# Matching a required minimum optical phonon frequency within crystals of space group Pm-3m that contain oxygen

Among 11 crystals of space group Pm-3m that contain oxygen, one with a minimum optical phonon frequency of 114.49 cm⁻¹ (tolerance 4.00 cm⁻¹) is sought. The minimum optical phonon frequency is calculated candidate by candidate using PBEsol in the unnamed plane-wave code.

Each candidate's mean nearest-neighbour distance is already known from earlier work and is given in the table below.

| candidate | mean nearest-neighbour distance (Å) |
|---|---|
| Ca3GaO | 2.57 |
| Y3ScO | 2.60 |
| Ba3MgO | 2.98 |
| La3InO | 2.71 |
| La3SnO | 2.70 |
| Ba3GaO | 2.90 |
| Hf4O | 2.41 |
| La4O | 2.76 |
| Y3MgO | 2.59 |
| Ba3ZnO | 2.91 |
| Sr3GaO | 2.74 |

Earlier results for crystals of space group Pm-3m that contain oxygen show that those with a larger mean nearest-neighbour distance mostly have a lower minimum optical phonon frequency, which guides the choice of candidate.

The first calculation, for Ca3GaO, gives a minimum optical phonon frequency of 105.80 cm⁻¹.

Too low, so Hf4O is chosen next for its smaller mean nearest-neighbour distance of 2.41 Å. Its result is 117.01 cm⁻¹.

This is the crystal being sought, so the search ends here.